## Search among crystals of four elements for a given minimum direct gap

A minimum direct gap of 1.21 eV, within 0.06 eV, is the target for a search among 13 crystals of four elements. The calculations use HSE06 in VASP, one candidate after another. All structures come from an earlier relaxation with r2SCAN+rVV10. For each candidate, the mean atomic mass is already available:

```
candidate    structure  mean atomic mass (u)
ScPbPBr2         P-6m2                  88.6
AgPbBrO         P4/nmm                 102.7
GeSb4Te6S        P-3m1                 113.1
ScPbAsBr2        P-6m2                  97.4
GeBi3SbSe7        P3m1                 114.5
SnPbTeSe            Pm                 133.1
Ge2Sb4Te7Se         Pm                 114.6
InGe2SbS5         P3m1                  60.2
TiSn2Se3S3          Cm                  68.7
Pb4Sb2Te2S5       R-3m                 114.4
GeBiSbTe4           Pm                 130.5
Mo4Te6SeS         P3m1                 105.0
Zn2CdSn3O6        P4mm                  57.9
```

Earlier results for crystals of four elements show that those with a higher mean atomic mass mostly have a smaller minimum direct gap. This guides the choice among the candidates.

Starting with GeSb4Te6S, the result is 0.49 eV.

To raise the result, a crystal with a lower mean atomic mass is taken: ScPbPBr2 (88.6 u). Its result is 1.71 eV.

A linear estimate from the last two results points to a mean atomic mass of about 98.6 u. The closest remaining candidate is ScPbAsBr2, at 97.4 u, which gives 1.70 eV.

The result is too high. A crystal with a higher mean atomic mass follows, Mo4Te6SeS at 105.0 u, and gives 0.61 eV.

A straight line through the two latest results gives about 100.8 u for the mean atomic mass. The nearest candidate left, AgPbBrO at 102.7 u, gives 1.18 eV.

Its result meets the target of 1.21 eV within the tolerance, and the search among the crystals ends.